# Search among films that contain oxygen for a crystal with a specified electron affinity

From 12 films that contain oxygen, a crystal with an electron affinity of 5.23 eV, within 0.10 eV, was sought. Each candidate was calculated individually with PBEsol in VASP.

For each candidate, the mean nearest-neighbour distance was already available from earlier calculations and is listed here.

<table>
<tr><th>candidate</th><th>crystal structure</th><th>film</th><th>mean nearest-neighbour distance (Å)</th></tr>
<tr><td>TiO2(110)</td><td>P4_2/mnm</td><td>6.5 Å</td><td>1.8482</td></tr>
<tr><td>MgZn2CdO4(010)</td><td>Cm</td><td>5.0 Å</td><td>1.9330</td></tr>
<tr><td>Mg2CdO3(100)</td><td>C2/m</td><td>13.2 Å</td><td>2.1215</td></tr>
<tr><td>Cs2O(11-20)</td><td>R-3m</td><td>12.4 Å</td><td>2.6808</td></tr>
<tr><td>BaWO4(110)</td><td>I4_1/amd</td><td>8.5 Å</td><td>1.9323</td></tr>
<tr><td>Bi2TeO2(101)</td><td>I4/mmm</td><td>11.3 Å</td><td>2.4068</td></tr>
<tr><td>BaSrHf2O6(100)</td><td>I-42m</td><td>5.8 Å</td><td>2.0913</td></tr>
<tr><td>MgTiO3(001)</td><td>C2/m</td><td>6.4 Å</td><td>1.9049</td></tr>
<tr><td>InCuO2(11-20)</td><td>R-3m</td><td>5.0 Å</td><td>1.8829</td></tr>
<tr><td>SiGeO4(010)</td><td>Pc</td><td>14.2 Å</td><td>1.6464</td></tr>
<tr><td>Pb3Se2C3O7(010)</td><td>–</td><td>8 Å, Se at the surface</td><td>1.5990</td></tr>
<tr><td>ZrGeO4(010)</td><td>P2_1/c</td><td>9.3 Å</td><td>1.8711</td></tr>
</table>

For films that contain oxygen, previous results indicated that a larger mean nearest-neighbour distance was mostly accompanied by a smaller electron affinity. This trend was used to choose the next candidate.

A first calculation for ZrGeO4(010) yielded an electron affinity of 4.76 eV.

The value was below the target. A crystal with a smaller mean nearest-neighbour distance, TiO2(110) at 1.8482 Å, was calculated next and yielded 5.17 eV.

This crystal met the requirement, and the search ended after two runs.